For CrWGe2Te6 (single layer) we search for the biaxial strain in its plane that gives a maximum atomic spin moment of 2.974 μB within 0.008 μB. Each run is a PW91 calculation in VASP. The crystal structures were relaxed beforehand with PBEsol, not with the method used for these values. Only 0, +1.2, +2.4 and +4.8 % are available as settings for a run.

Starting point: 0 %, which gives 2.908 μB.

With the first run at an end of the range and its value too low, there is just one side left to search. Next in line is +2.4 %, giving 2.972 μB.

This is close enough to the target of 2.974 μB, and the search stops after two runs.